# Thickness of a film with (10-10) faces and the minimum direct gap of GaAs (wurtzite)

Calculations with PBE in GPAW 26.7.0 were used to find at which thickness of a film with (10-10) faces the minimum direct gap of GaAs (wurtzite) came to 0.866 eV, within 0.030 eV. The calculations could be set up only at the following settings: 7, 10.5, 14 and 17.5 Å.

The starting point was 7 Å, where the value came out as 1.129 eV. The value from the first run, made at the edge of the available settings, was too high. This left settings on one side only. 10.5 Å came next and gave 0.874 eV. Since this lay within the tolerance, the search was complete.